A crystal with a density of states near the Fermi level of 0.83 states/eV per atom, within 0.03 states/eV per atom, was sought among 13 crystals that contain zirconium. The density of states near the Fermi level was calculated for one candidate after another with PBE in GPAW. For each candidate the mean nearest-neighbour distance was known beforehand from earlier calculations, as shown in the following table.

| candidate | mean nearest-neighbour distance (Å) |
|---|---|
| ZrTa2C3 (P-3m1) | 2.2577 |
| CaZrIn3Sn3 (P4mm) | 3.2062 |
| ZrVH3 (Cmcm) | 1.8612 |
| Zr4HgGeC2 (P-6m2) | 2.4820 |
| LiZr2InNi (Cmmm) | 2.6389 |
| ZrVW (Imma) | 2.8018 |
| ZrTaSi2 (Pmc2_1) | 2.5521 |
| Zr3Mn3Sn2 (P-6m2) | 2.9839 |
| LuZrSb (I4/mmm) | 3.0460 |
| ZrTaCN (P3m1) | 2.2418 |
| Zr4CdGeC2 (P-6m2) | 2.4864 |
| ZrCr3B2 (P6/mmm) | 2.2941 |
| ZrTaMn (Imma) | 2.7229 |

Earlier results for crystals that contain zirconium show that those with a larger mean nearest-neighbour distance mostly have a higher density of states near the Fermi level, and this was used to guide the choice of candidates.

The first candidate taken was ZrTaSi2, and its density of states near the Fermi level came out as 0.44 states/eV per atom.

Too low a result was obtained, and the next candidate, Zr3Mn3Sn2, was picked for its larger mean nearest-neighbour distance of 2.9839 Å. Its result is 0.96 states/eV per atom.

From a straight line through the last two results, a mean nearest-neighbour distance of about 2.8760 Å would be needed. ZrVW, with 2.8018 Å, is the closest of those left and gave 1.20 states/eV per atom.

The rule of thumb did not hold for ZrVW: its result lies further from the target. So more than the mean nearest-neighbour distance counts, and further candidates were calculated. To bring the result down, LiZr2InNi was taken next, as its mean nearest-neighbour distance of 2.6389 Å is smaller. It gave 0.85 states/eV per atom.

The target of 0.83 states/eV per atom is met within the tolerance, so this crystal is the one that was sought.